**Screening crystals of four elements by formation energy**

Which of 12 crystals of four elements has a formation energy of -0.56 eV/atom, within 0.09 eV/atom? We calculated the formation energy for one candidate at a time with PBE in VASP. For each candidate, the mean nearest-neighbour distance from earlier calculations is as follows:

| candidate | structure | mean nearest-neighbour distance (Å) |
|---|---|---|
| Sr2ZrHfO6 | C2/m | 2.1790 |
| Ti2AlAgO6 | P4/mmm | 2.0423 |
| TiCoNiSi3 | R3m | 2.3408 |
| Ba3TaSn2O9 | P4/mmm | 2.2381 |
| Ca2VInO6 | P2_1/c | 2.0163 |
| ZrSiN2O | P2_1 | 1.7562 |
| LiNd2AgSb4 | P-4m2 | 3.0129 |
| ZrRuPb2O6 | R3m | 2.1265 |
| HfTi2Sn3O9 | P4mm | 2.0074 |
| GaIn3SbAs3 | Pm | 2.6271 |
| MnFe2CoPd2 | P2/m | 2.5165 |
| ZrHf2RuN4 | Pmmm | 2.2199 |

Among earlier results for crystals of four elements, those with a larger mean nearest-neighbour distance mostly have a higher formation energy, which guides the choice here. The search starts with HfTi2Sn3O9, giving -2.36 eV/atom. Too low. A larger mean nearest-neighbour distance should help, so MnFe2CoPd2 (2.5165 Å) comes next, giving 0.00 eV/atom. A linear estimate from the last two points suggests a mean nearest-neighbour distance near 2.3957 Å. The closest remaining candidate is TiCoNiSi3, at 2.3408 Å, giving -0.52 eV/atom. This is the crystal sought, so the search ends here.